## A crystal with a set band gap, chosen from crystals of space group I-42m

The band gap of 9 crystals of space group I-42m is calculated one by one with HSE06 in the unnamed plane-wave code until one comes within 0.2 eV of 7.8 eV. Structural relaxation had been done earlier, with r2SCAN.

The table below gives the known mean atomic mass of each candidate.

| candidate | mean atomic mass (u) |
|---|---|
| SrLaNb2O6 | 50.83 |
| Cu2AgPSe4 | 72.73 |
| MgBe3O4 | 14.42 |
| HfZnGa2N4 | 54.92 |
| ZnAu2SnTe4 | 136.05 |
| Li3PS4 | 22.50 |
| Ga2InCuTe4 | 103.53 |
| AlAgHg2Se4 | 106.49 |
| CdAg2SnSe4 | 95.34 |

Since earlier results for crystals of space group I-42m show that those with a higher mean atomic mass mostly have a smaller band gap, the mean atomic mass of each candidate offered a guide to where its band gap would lie.

CdAg2SnSe4 is calculated first. Its band gap is 0.7 eV. This is too low, so a crystal with a lower mean atomic mass is next: Li3PS4, whose mean atomic mass is 22.50 u. It gives 4.0 eV. The result lies below the target. The next candidate therefore has a lower mean atomic mass: MgBe3O4, at 14.42 u, which gives 7.7 eV. The search ends here, as this crystal is the one that was looked for.